At which strain along [111] under uniaxial stress does the density of Co3Au (Cu3Au type) come to 12.86 g/cm³, to within 0.02 g/cm³? We answer this question with PBEsol calculations in VASP 6.6.1. The admissible settings for a run are 0, +1.5, +3 and +4.5 %. No other values can be treated.

A first calculation at +1.5 % gives a value of 12.74 g/cm³. As the value found so far is too low and stretching a crystal usually lowers its density, the search continues with 0 %. The result at this setting is 12.85 g/cm³. The result is within the tolerance, so the target of 12.86 g/cm³ is met and no further runs are needed.